**Matching a wanted volume per atom among crystals of four elements**

Using PET-OMAD-S in UPET, we calculate the volume per atom of 15 crystals of four elements one by one until one reaches 14.77 Å³ within 0.50 Å³. The candidates and their known mean atomic masses are listed below.

| candidate | mean atomic mass (u) |
|---|---|
| In3BSb2As2 (Amm2) | 93.58 |
| MgCd4Se4S (Imm2) | 82.19 |
| VWSi3Ge (Amm2) | 65.28 |
| Ba2CaMoO6 (I4/m) | 50.67 |
| ZrHfV2Re2 (Pmma) | 124.00 |
| NbAl2Si5C4 (P3m1) | 27.94 |
| ZrTiSiGe (Pm) | 59.95 |
| Li2Al2TeSe3 (C2) | 54.04 |
| Cs2AgBiI6 (P4/mmm) | 134.41 |
| Ta2VMoP4 (Pm) | 79.09 |
| Si5Ge4Pb3C4 (Pm) | 68.79 |
| Ge3Sn2Te2Se3 (R3m) | 94.74 |
| Ti4AlCdC2 (P-6m2) | 44.36 |
| HfAlTlP2 (P-4m2) | 94.36 |
| K2NaInF6 (Fm-3m) | 33.00 |

For crystals of four elements, earlier results link a higher mean atomic mass mostly to a larger volume per atom. The next candidate is chosen accordingly.

Cs2AgBiI6 comes first and gives 43.76 Å³. This is too high, so next is a crystal with a lower mean atomic mass: NbAl2Si5C4, with 27.94 u. It gives 11.24 Å³. A linear estimate from the last two results places the target near a mean atomic mass of 39.50 u. The closest remaining candidate is Ti4AlCdC2, at 44.36 u, which gives 14.07 Å³. The last two results, joined by a straight line, point to a mean atomic mass near 48.42 u. Among those left, Ba2CaMoO6 at 50.67 u is closest, and it gives 14.53 Å³. That matches the target of 14.77 Å³, so this crystal is the one sought. The search ends after four runs.